## Adjustment of the pressure to reach a chosen density for SrSe (rock salt)

This workflow searches for the pressure that brings the density of SrSe (rock salt) to 4.66 g/cm³ (tolerance 0.03 g/cm³). Each run is an r2SCAN calculation in GPAW 26.7.0. Runs are possible at 0, 2, 4 and 8 GPa and at no other setting.

The first run, at 8 GPa, gives 5.12 g/cm³. Because pressure raises the density and the current value is too high, the workflow selects 2 GPa as the next setting. It returns 4.67 g/cm³. As this falls within the tolerance, the search is complete after two runs.